## Tuning the minimum direct gap of TiSiC2 (P6_3mc) through the strain along [0001] under uniaxial stress

This search concerns TiSiC2 (P6_3mc). We want its minimum direct gap to come to 1.271 eV, within 0.006 eV, by choosing the strain along [0001] under uniaxial stress. Each setting is calculated with PBE in GPAW. The runs are limited to -3, -1.5, 0, +1.5 and +3 %.

The first run is at +1.5 %. It gives 1.197 eV. The result is below the target. We do not yet know the direction. A second run at -1.5 % gives 1.256 eV. The last step went the right way but not far enough. So we go further, to -3 %. It gives 1.287 eV. The search ends without a match. The results for -3 % and -1.5 % lie on either side of 1.271 eV. Both miss the tolerance. We report -1.5 %, with 1.256 eV, as the closest. Between the two results, a straight line reaches 1.271 eV at about -2.2 %.